## Choice of a crystal among films that contain aluminium by ionisation energy

An ionisation energy of 6.065 eV, within 0.060 eV, is the target for a search among 10 films that contain aluminium. The calculations use HSE06@PBE in GPAW, one candidate after another. Structural relaxation preceded these calculations and used PBEsol. From earlier calculations, the candidates have the following values of band gap:

```
candidate,crystal structure,film,band gap (eV)
AlH3(010),Pnnm,11.0 Å,3.973
AlAgO2(11-20),R-3m,8.6 Å,2.795
InAlN2(11-20),R3m,9.9 Å,1.963
AlN(10-10),–,"8 Å, Al at the surface",3.834
AlGa2AsP2(100),I-4m2,5.9 Å,0.888
AlInP2(11-20),P3m1,14.0 Å,1.969
Al3SbAs2(100),Imm2,6.2 Å,0.709
Li2AlGaO4(010),C2/m,5.7 Å,4.733
Al3Ga2P4N(010),Cm,7.4 Å,2.262
AlGa4As4P(010),Cm,6.0 Å,0.864
```

For films that contain aluminium, earlier results link a larger band gap to a higher ionisation energy in most cases. The choice of the next candidate follows this trend. For the first candidate, AlInP2(11-20), the ionisation energy comes out as 5.733 eV. The result is too low. A crystal with a larger band gap follows, AlAgO2(11-20) at 2.795 eV, and gives 6.173 eV. Drawing a straight line through the last two results gives a band gap of about 2.592 eV. Al3Ga2P4N(010), with 2.262 eV, lies nearest and yields 6.052 eV. This crystal meets the target of 6.065 eV within the tolerance and is the one that was looked for.